Which of 14 crystals of space group R3 has a density of 4.364 g/cm³ within 0.100 g/cm³? Density is calculated one candidate at a time with SevenNet-0 in SevenNet 0.13.0. Known mean atomic mass of each candidate:

```
candidate,mean atomic mass (u)
YScO3,36.4
MgZrCdGeO6,39.7
Li4TaNb2BiO12,39.8
LuY3O6,53.8
GaIn2BiSe6,98.2
Al2RuBiO6,46.0
NaNbWO6,44.0
Sc2SnPbO6,51.2
LaScAlBiO6,51.6
GaIn2BiO6,60.4
Lu2ScAlO6,51.8
V3AlO6,27.6
Sc2GaInS6,46.7
Na2TaNbS6,51.2
```

Earlier results for crystals of space group R3 show that a higher mean atomic mass mostly goes with a higher density. This guides the choice of candidates.

First candidate: GaIn2BiSe6, 6.057 g/cm³. Above the target, so a lower mean atomic mass is tried next. LuY3O6, at 53.8 u, gives 6.109 g/cm³. Contrary to the rule of thumb, LuY3O6 moved the result away from the target. Something besides mean atomic mass matters here. The search goes on. Since we're above the target, we try V3AlO6, with its lower mean atomic mass of 27.6 u. It gives 4.461 g/cm³. Close enough to 4.364 g/cm³, so this is the crystal sought.